At what biaxial strain in the (001) plane does the minimum direct gap of MgO (rock salt) reach 6.516 eV, to within 0.020 eV? We answer this with calculations using HSE06@PBE in GPAW. The crystal structures had been relaxed with PBEsol before these calculations were carried out. The runs are restricted to 0, +1, +2 and +3 %, and no other settings can be used.

At +3 %, the first calculation gives 6.019 eV. At the extreme setting the value is too low. With no setting further out to try, the search has to continue on the opposite side, and +2 % is the next candidate. Its result is 6.187 eV. A straight line through the last two runs reaches the target at about 0.0 %. The nearest available setting is 0 %, which gives 6.516 eV. This result is close enough to the target, so no further runs are needed.

The runs discussed so far are summarised below, in the order in which they were performed.

```
strain (%)  minimum direct gap (eV)
3                             6.019
2                             6.187
0                             6.516
```